## Crystals of space group P3m1 that contain phosphorus: locating a target estimated Vickers hardness

We seek, among 12 crystals of space group P3m1 that contain phosphorus, a crystal whose estimated Vickers hardness is 4.41 GPa to within 0.10 GPa. Each candidate is calculated in turn using PBEsol in the unnamed plane-wave code. From earlier calculations, the candidates have the following bulk modulus:

| candidate | bulk modulus (GPa) |
|---|---|
| AlIn5As2P4 | 59 |
| Al3GaIn2P6 | 78 |
| AlGa2AsP2 | 80 |
| GaIn5SbP5 | 62 |
| Al6As5P | 74 |
| Al6Sb3As2P | 63 |
| Ga6Sb3As2P | 60 |
| In6Sb3As2P | 49 |
| Ga6As5P | 72 |
| AlGaIn4P6 | 72 |
| Al2Ga4As3P3 | 77 |
| In3AsPN | 72 |

Among crystals of space group P3m1 that contain phosphorus, a higher bulk modulus mostly goes with a higher estimated Vickers hardness, according to earlier results. The search uses this rule.

1. The first run concerns Ga6Sb3As2P and gives 5.47 GPa.
2. The value exceeds the target, so the choice moves to a lower bulk modulus. In6Sb3As2P (49 GPa) gives 3.55 GPa.
3. The result falls short of the target. We therefore choose AlIn5As2P4, whose bulk modulus is higher (59 GPa), and obtain 4.43 GPa.

Since this agrees with the target 4.41 GPa, the crystal sought has been found.